Question: which of 13 crystals of three elements has a mean nearest-neighbour distance of 2.829 Å, within 0.040 Å? The mean nearest-neighbour distance is calculated with rSCAN in VASP, one candidate at a time.

For each candidate the mean atomic mass is available in advance:

| candidate | mean atomic mass (u) |
|---|---|
| NaFeAs (P4/nmm) | 51.3 |
| Be4Te3Se (P-43m) | 62.2 |
| GaAlN2 (Pmc2_1) | 31.2 |
| CoNi2Sn (Heusler) | 73.8 |
| Rb2PdC2 (P-3m1) | 60.3 |
| Ga5Sb4As (I-4m2) | 91.1 |
| BaCaS2 (R-3m) | 60.4 |
| VIrSi (half-Heusler) | 90.4 |
| CdSiO3 (R-3c) | 37.7 |
| TaNbC2 (P4/mmm) | 74.5 |
| LiIn2Pt (Heusler) | 107.9 |
| Ti2TaN3 (R32) | 53.1 |
| ZrTaC2 (P4/mmm) | 74.0 |

For crystals of three elements, a higher mean atomic mass mostly goes with a larger mean nearest-neighbour distance. We use this to pick the next candidate.

The search begins with NaFeAs, whose mean nearest-neighbour distance is 2.531 Å.

The value falls short. The choice moves to a higher mean atomic mass: CoNi2Sn, at 73.8 u. It gives 2.550 Å.

The result is below the target. So the next pick is Ga5Sb4As, with a higher mean atomic mass of 91.1 u. It gives 2.609 Å.

The last result is too low. So a crystal with a higher mean atomic mass is next: LiIn2Pt, with 107.9 u. It gives 2.837 Å.

This crystal matches the target 2.829 Å. The search stops after four runs.